## Selecting from crystals that contain carbon by bulk modulus

Among 10 crystals that contain carbon, which one has a bulk modulus of 124.99 GPa (within 8.00 GPa)? We compute candidates singly with MACE-MPA-0 in MACE. From earlier calculations we already know the formation energy of every candidate. The table collects these values.

```
candidate,structure,formation energy (eV/atom)
RuMoCN,P-6m2,0.21
SiGe2C3,Cm,0.47
Ti2RuC,P6_3/mmc,-0.61
Hf2AlC,Imm2,-0.22
Hf3Ta3Al2C4,P3m1,-0.71
GePb5C4,R3m,1.23
TaVC2,P4/mmm,-0.55
TiTaNbC3,Imm2,-0.74
Hf3Ta5C5,Cm,-0.69
HfTa3As2C2,P3m1,-0.39
```

Among crystals that contain carbon, a higher formation energy mostly goes with a lower bulk modulus, according to earlier results. This guides our choice of candidates.

Ti2RuC comes first. Its bulk modulus is 182.96 GPa. The result exceeds the target. Next comes Hf2AlC, whose formation energy is higher at −0.22 eV/atom, and it yields 129.65 GPa. This meets the target 124.99 GPa, so this crystal is the one we look for. The search ends after two runs.